Here is our question. Which of 10 films that contain hafnium has a band gap of 2.9 eV, within 0.2 eV? We calculate the band gap for one candidate at a time, using r2SCAN+D3(BJ)-ATM in the unnamed plane-wave code.

Before we start, let us look at what is known. Earlier calculations provide the mean nearest-neighbour distance of each candidate. The table lists them.

```
candidate	crystal structure	film	mean nearest-neighbour distance (Å)
HfTiN2(001)	Pmmn	15.8 Å	2.1645
HfSiO4(110)	I4_1/amd	9.3 Å	1.7099
HfN(001)	rock salt	9.1 Å	2.1756
HfTaNbC3(110)	I4mm	9.0 Å	2.1601
HfTiSi3Ge(100)	C2	6.5 Å	2.5358
HfO2(101)	P4_2/nmc	8.8 Å	2.0619
SrHfO3(100)	Pnma	5.8 Å	2.0741
Hf2CN4(10-11)	P-3m1	14.2 Å	1.7092
ScHfTaO6(100)	P4_2nm	9.6 Å	1.9508
HfAl(11-20)	WC type	10.7 Å	2.8459
```

For films that contain hafnium, a larger mean nearest-neighbour distance mostly goes with a smaller band gap. Earlier results show this. It helps us pick the next candidate. First we calculate HfN(001). The result is 0.0 eV. This falls short of the target. Next we look for a smaller mean nearest-neighbour distance. We take Hf2CN4(10-11), whose mean nearest-neighbour distance is 1.7092 Å. It yields 3.0 eV. Here we have found the crystal we were looking for. No more candidates need checking.